Screening films with (11-20) faces that contain phosphorus by ionisation energy

This search covers 12 films with (11-20) faces that contain phosphorus. The target is an ionisation energy of 5.04 eV, within 0.03 eV. We run PBE in VASP for one candidate at a time. Earlier calculations provide one more number per candidate, the mean nearest-neighbour distance. See the table.

```
candidate           crystal structure                    film  mean nearest-neighbour distance (Å)
BaMg2P2(11-20)                  P-3m1                   8.8 Å                                2.681
In2AsP(11-20)                     R3m                   8.6 Å                                2.584
Al2Ga3P5(11-20)                   R3m                   7.8 Å                                2.353
GaP(11-20)                       R-3m                   3.9 Å                                2.264
GaInSbP(11-20)                    R3m                   6.4 Å                                2.537
Mg2PCl(11-20)                    P3m1                  11.9 Å                                2.490
Al2AsP(11-20)                    P3m1                   4.0 Å                                2.340
AlIn4As4P(11-20)                  R3m                   6.4 Å                                2.576
Ga2AsP(11-20)                       –  8 Å, As at the surface                                2.382
Al2In3As2P3(11-20)                R3m                   6.2 Å                                2.481
In3SbP2(11-20)                   P3m1                   8.7 Å                                2.609
AlInAsP(11-20)                    R3m                   6.2 Å                                2.452
```

Earlier results for films with (11-20) faces that contain phosphorus show a pattern. Those with a larger mean nearest-neighbour distance mostly have a lower ionisation energy. This guides our choice. For In3SbP2(11-20), the first candidate, the ionisation energy is 4.92 eV. The value is below the target. So the next crystal should have a smaller mean nearest-neighbour distance. AlIn4As4P(11-20) has 2.576 Å, and it gives 5.08 eV. A straight line through the last two results puts the target at a mean nearest-neighbour distance of about 2.584 Å. Of the crystals left, In2AsP(11-20) comes nearest, with 2.584 Å. It gives 5.07 eV. This value is close enough to 5.04 eV. We have found our crystal.